### CsRbPdIBr5 (Imm2): band gap controlled by shear strain between [010] and [100]

We look for the shear strain between [010] and [100] that brings the band gap of CsRbPdIBr5 (Imm2) to 0.385 eV, within 0.007 eV, using r2SCAN calculations in VASP. Runs are possible only at the following settings: 0, +1.5, +3 and +4.5 %.

First run: 0 %, giving 0.462 eV. With the first run at the edge of the range already too high, the remaining candidates all lie on one side. The next is +1.5 %, with 0.436 eV. By a straight line through the last two points, the target lies at about +4.4 %. +4.5 % is nearest and gives 0.366 eV. A straight line through the last two runs reaches the target at about +3.7 %. The nearest available setting is +3 %, which gives 0.402 eV. Neither +3 % nor +4.5 %, which are neighbours, gives a result within the tolerance of the target, although 0.385 eV lies between their results. The best is +3 % at 0.402 eV. Interpolating linearly gives about +3.7 % for the target.

All runs described above, in the order they were made:

\begin{tabular}{lr}
\hline
strain (\%) & band gap (eV) \\
\hline
0 & 0.462 \\
1.5 & 0.436 \\
4.5 & 0.366 \\
3 & 0.402 \\
\hline
\end{tabular}